Search over strain along [0001] under uniaxial stress for a target uniaxial stress of Mg2ZnO3 (P-3m1)

This search looks for the strain along [0001] under uniaxial stress at which Mg2ZnO3 (P-3m1) reaches a uniaxial stress of -2.545 GPa, within 0.500 GPa. I ran the calculations with PBEsol in SIESTA. My runs are restricted to a fixed set of settings, namely -1.6, -0.8, +0.8 and +1.6 %.

Starting point: +1.6 %, result 4.477 GPa. The last value was too high. Because more stretching needs more tensile stress, I chose -0.8 % for the next run, and it gave -2.308 GPa. The result lies within the tolerance of the target, so no further runs are needed.